At which strain along [0001] under uniaxial stress does the volume per atom of SiC (R3m) reach 10.51 Å³, within 0.02 Å³? I answer this with Tersoff calculations in LAMMPS. For this exercise, runs are possible at -2, -1, 0, +1 and +2 % only.

Starting at 0 %, I obtain 10.36 Å³. With the value too low, I look at what we know: stretching a crystal usually gives it more volume. This points me to +1 %, and that run gives 10.44 Å³. The linear estimate from the last two runs is about +1.9 %. I use +2 %, the nearest available setting, which gives 10.52 Å³. Close enough: the search finishes here, after three runs in total.